**Setting the biaxial strain in its plane to reach a target film height in WSeC (single layer)**

The aim was a film height of 4.064 Å for WSeC (single layer), within 0.020 Å, by varying the biaxial strain in its plane. Calculations used PET-OMAD-S in UPET 0.3.1. Only 0, +0.75, +1.5 and +3 % are available as settings for the runs.

The run at +0.75 % gives 4.287 Å. Too high. The next run, at 0 %, shows which way to go: it gives 4.379 Å. The linear estimate is +2.57 %. The nearest setting we can use is +3 %. It gives 4.071 Å. The target was 4.064 Å, and this result is within the tolerance. The search ended after three runs.